I ask which of 10 crystals that contain aluminium has a bulk modulus of 87.0 GPa, within 6.0 GPa, and calculate the bulk modulus one candidate at a time with vdW-DF-C09 in SIESTA 5.4.2. For each candidate, earlier calculations provide the formation energy, which I list below.

```
candidate         formation energy (eV/atom)
Al2TeSe (R3m)                        -0.5129
ScAlIn2O6 (R3)                       -2.6102
Ba3Al2In2 (Immm)                     -0.3869
Al2PN (R3m)                          -0.7992
AlGaSe5 (I-4)                        -0.4978
MnAlCoSi (F-43m)                     -0.4628
Al3S4 (Fd-3m)                        -1.1774
ScAlBi2O6 (R3)                       -2.3121
AlPSe4 (I-4)                         -0.3613
Ba3Al2Pb2 (Immm)                     -0.5373
```

In earlier results for crystals that contain aluminium, candidates with a higher formation energy mostly showed a lower bulk modulus. I choose the next candidate accordingly.

1. I start with ScAlIn2O6, whose bulk modulus comes out as 177.1 GPa.
2. Since the value is too high, the next candidate should have a higher formation energy. I take Al3S4 (-1.1774 eV/atom), which yields 87.1 GPa.

I therefore take this crystal as the one I was looking for, since its result meets the target within the tolerance. In total I made two runs.